Setting the uniaxial stress of BaMoP2O8 (C2/m) through the strain along [001] under uniaxial stress

The goal is a uniaxial stress of 1.68 GPa for BaMoP2O8 (C2/m), within 0.20 GPa. We look for the strain along [001] under uniaxial stress that gives it. The runs use MACE-MPA-0 in MACE. There are runs at -2, -1, +1 and +2 %. Those are the only settings we can use.

We start at -1 %. The result is -0.72 GPa.

Right now we are too low. From physics, more stretching needs more tensile stress. So the next run should use +2 %. That run gives 1.73 GPa.

That is close enough to the target. The search took two runs.

Interpolating between the runs, exactly 1.68 GPa would come at about +1.94 %.